We look for the biaxial strain in the (0001) plane that brings the maximum zone-centre phonon frequency without LO shift of Si5Sn (P3m1) to 487.93 cm⁻¹ within 0.50 cm⁻¹, using r2SCAN in VASP. Only -2.4, -1.2, 0, +1.2 and +2.4 % are available as settings for the runs.

The first run, at 0 %, gives 493.94 cm⁻¹. The result lies above the target. To find the direction, we run at +2.4 %, which yields 487.80 cm⁻¹. We accept this result, since it falls within the tolerance around the target 487.93 cm⁻¹. The search ends after two runs. If we interpolate between the runs, the value reaches exactly 487.93 cm⁻¹ at about +2.35 %.